At what biaxial strain in the (001) plane does the volume per atom of NbMoN2 (Cm) come to 10.59 Å³, within a tolerance of 0.03 Å³? Calculations with PET-MAD-S 1.6 in UPET 0.3.1 are used to find out. For this question the available runs cover -2, -1, 0, +1 and +2 % only.

A first calculation at 0 % returns 10.44 Å³.

Given that stretching a crystal usually gives it more volume, a result that is too low calls for a move toward +2 %. The run there gives 10.72 Å³.

A straight line through the last two runs reaches the target at about +1.1 %. The nearest available setting is +1 %, which gives 10.58 Å³.

This meets the target of 10.59 Å³ within the tolerance, and the search is complete.